### Bi4TeSeO4 (Cmmm): setting the volume per atom by means of the strain along [010] under uniaxial stress

The question is at which strain along [010] under uniaxial stress the volume per atom of Bi4TeSeO4 (Cmmm) reaches 19.56 Å³, within 0.02 Å³. Calculations with r2SCAN in VASP 6.6.1 provide the answer. Calculations are available only at -1, 0, +1 and +2 %, so the search is confined to these settings.

The first calculation, at +1 %, gives 19.68 Å³.

Because stretching a crystal usually gives it more volume, a result that is too high points to the side of the range where 0 % lies, and the run at that setting gave 19.57 Å³. The target is thus reached at 0 %, where the calculation gives 19.57 Å³.